Search over biaxial strain in the (001) plane for a target maximum lasting d-shell moment of CoNi5 (C2/m)

The aim was to find the biaxial strain in the (001) plane at which the maximum lasting d-shell moment of CoNi5 (C2/m) reached 1.24 μB, within 0.01 μB. This was answered with PBEsol+DMFT calculations in w2dynamics 1.1.5 on the bands of Quantum ESPRESSO 7.5. The structures used here came from an earlier relaxation with PBEsol. DMFT describes the paramagnet at 600 K. Only the settings -2, -1, 0 and +1 % were available for the runs.

The first run, at 0 %, gave 1.29 μB. The value was too high. With only one run, the direction was unknown, so a second run followed at −1 %, giving 1.24 μB. This was close enough to 1.24 μB, and the search was closed after two runs.